The thickness of a hydrogen-capped film with (001) faces is varied until the electron affinity of Ge (P4_32_12) equals 3.625 eV to within 0.030 eV. Each run is a calculation with PBE in VASP. The geometries were taken from an earlier relaxation carried out with PBEsol. Runs can be carried out at 5.3, 7, 8.8 and 10.5 Å only.

The first run, at 8.8 Å, gives 3.720 eV.
The result lies above the target. To establish which way the value moves, a further run is made at 10.5 Å. It yields 3.867 eV.
Reversing the direction of the search, the next run is made at 7 Å. It gives 3.643 eV.
As this lies within the tolerance, the search terminates here.